# AlGa3As2P2 (Cm): lattice parameter a against pressure

For AlGa3As2P2 (Cm), the pressure is adjusted until the calculated lattice parameter a lies within 0.01 Å of 13.13 Å. All runs use GFN1-xTB in tblite. The set of permitted settings is restricted to 0, 1, 2 and 3 GPa.

The first run, at 0 GPa, gives 13.27 Å. Present result: too high. Relevant relation: pressure usually shortens the lattice parameters. Next setting: 2 GPa. Result at 2 GPa: 13.13 Å. The deviation from 13.13 Å is within the tolerance. The search is complete after two runs.